Runs with PET-OMAD-S in UPET are used to find the strain along [100] under uniaxial stress at which Sc3Al2N5 (C2/m) reaches a volume per atom of 10.165 Å³. A deviation of up to 0.007 Å³ is accepted. The runs are limited to -0.75, 0, +0.75 and +1.5 %.

At 0 %, the first run yields 10.063 Å³.

The value so far is too low. We know that stretching a crystal usually gives it more volume. This points to +1.5 % as the next setting. It gives 10.162 Å³. The result lies within the tolerance. No further runs are needed.